The target is a volume per atom of 9.61 Å³ for Ga2O3 (R-3c), to within 0.02 Å³. Runs with PBEsol in VASP 6.6.1 at different values of the pressure are used to locate it. Only the settings 0, 3, 6 and 12 GPa were available for the runs.

The first run, at 0 GPa, gives 9.74 Å³. Because pressure lowers the volume per atom, a result that is too high tells us which side of the range to try next. We therefore choose 3 GPa and obtain 9.61 Å³. The search is therefore complete after two runs.